## Which of the crystals that contain oxygen has the wanted density?

We look for a crystal among 11 crystals that contain oxygen whose density is 5.1 g/cm³, within 0.2 g/cm³. The density is calculated with PBEsol, using Quantum ESPRESSO, for one candidate after the other.

Here are the candidates with their mean atomic mass, which is known in advance.

```
candidate   structure  mean atomic mass (u)
CaZn5O6          P3m1                    39
InAsO3            R3m                    48
K2TeOF4          Cmcm                    37
Ca2HfPtO6        C2/m                    55
LaNbO4         I4_1/a                    49
GaAuO2           R-3m                    75
Ba2CoB6O12        R-3                    28
NaICl2O2         Cmcm                    42
MgSc4ZnO8       F-43m                    28
Sr2TiPbO6       Fm-3m                    53
ScAlO3            R3m                    24
```

In earlier results for crystals that contain oxygen, the mean atomic mass and the density mostly rise together, so a higher mean atomic mass points to a higher density. This guides the choice.

The first candidate is ScAlO3, with a density of 4.0 g/cm³. The value lies below the target. We therefore choose a crystal with a higher mean atomic mass, namely Ba2CoB6O12 (28 u), which gives 4.2 g/cm³. The linear estimate from the last two results is a mean atomic mass of about 46 u. The closest remaining candidate is InAsO3, with 48 u, and it yields 5.1 g/cm³. The result for InAsO3 is 5.1 g/cm³, which meets the target. This ends the search.